For WMoSeS3 (P3m1), the strain normal to the plane should reach 0.33 %, give or take 0.07 %. The setting varied is the biaxial strain in the (0001) plane, and each run uses PBE+D3(BJ) in GPAW. Runs are available only at the following settings: -2, -1, +1 and +2 %.

Starting at -2 %, the calculation gives 0.72 %. So far the result is too high. It is known that a crystal that is stretched in a plane usually gets thinner across it, which points the search toward +1 %. That run gives -0.34 %. A straight line through the last two runs reaches the target at about -0.9 %. The nearest available setting is -1 %, which gives 0.36 %. This is close enough to 0.33 %, so no further runs are needed.